I searched for the share of Mg replaced by Cd that gives MgSe (zinc blende) a density of 5.678 g/cm³, accepting a deviation of 0.100 g/cm³. All runs used PBEsol with VASP 6.6.1. No settings other than 0, 25, 50, 75 and 100 % can be used for the runs.

At 50 %, the calculation gives 4.505 g/cm³. The value is below the target. Since one point does not indicate the direction, I tried 75 % next, which gave 5.077 g/cm³. Since the previous step helped but did not suffice, 100 % was tried next and gave 5.627 g/cm³. This lies within the tolerance, so the search ends here.